Among 14 crystals of three elements, a crystal is sought whose effective electron mass equals 0.45 mₑ, within 0.04 mₑ. Each candidate is calculated in turn with r2SCAN+D3(BJ) in VASP 6.6.1. The crystal structures were relaxed beforehand with PBE+D3(BJ). The following table lists the minimum direct gap of each candidate, known from earlier calculations.

| candidate | structure | minimum direct gap (eV) |
|---|---|---|
| ZnSnO2 | P4mm | 2.053 |
| Sn5Se7S3 | Cm | 1.066 |
| AlB5P6 | Amm2 | 1.092 |
| Mg3ZnO4 | P4mm | 1.895 |
| AlB5As6 | Amm2 | 0.940 |
| GaInS2 | R3m | 1.374 |
| Cd2I3Cl | R-3m | 2.313 |
| SnPb3I8 | P2/m | 2.334 |
| SbSBr | Pnma | 2.095 |
| Mg2SnBr6 | C2/m | 3.188 |
| GaInSe2 | P-6m2 | 0.903 |
| Bi3As5O12 | P1 | 3.049 |
| Ga4TeSe3 | P3m1 | 0.856 |
| ZnSn3O4 | Pmm2 | 1.933 |

Guided by earlier results for crystals of three elements, in which a larger minimum direct gap mostly came with a larger effective electron mass, the search picks its candidates accordingly.

As a starting point, AlB5P6 is calculated, giving an effective electron mass of 0.20 mₑ.

A larger minimum direct gap is needed after this low result, and GaInS2, at 1.374 eV, is calculated next, giving 0.19 mₑ.

For GaInS2, the result departs from the target instead of approaching it, so the minimum direct gap alone does not decide the outcome. The search goes on. Because the last result is too low, ZnSn3O4 is chosen next for its larger minimum direct gap, 1.933 eV. It yields 0.47 mₑ.

Since its value falls within the tolerance, this crystal is the one sought.